Picking a crystal by its volume per atom from crystals that contain molybdenum

The task is to find, among 11 crystals that contain molybdenum, a crystal whose volume per atom is 11.4 Å³ within 0.2 Å³. I run LDA in SIESTA for one candidate after another.

Below is the mean atomic mass of all candidates, known before the search.

| candidate | structure | mean atomic mass (u) |
|---|---|---|
| TaW2Mo | P4/mmm | 161.15 |
| TaNbWMoAs8 | Cm | 96.09 |
| NbMoSi4 | Cmmm | 50.20 |
| TiMo3 | Cmmm | 83.93 |
| ZnCdWMoO8 | P2 | 48.80 |
| AuMo2SbO8 | P2 | 53.22 |
| Mo2Te2SeS | P-6m2 | 93.02 |
| HfMoC2 | P-3m1 | 74.62 |
| IrMoO5 | Amm2 | 52.60 |
| PtMoS4 | P2/m | 69.88 |
| MoC | P6_3/mmc | 53.98 |

For crystals that contain molybdenum, a higher mean atomic mass has mostly gone with a larger volume per atom in earlier results, and this guides my choice. For Mo2Te2SeS, the first candidate, I get a volume per atom of 21.2 Å³. This is too high, so I take a crystal with a lower mean atomic mass next: ZnCdWMoO8, whose mean atomic mass is 48.80 u. It gives 11.3 Å³. With this result I have found the crystal I was looking for.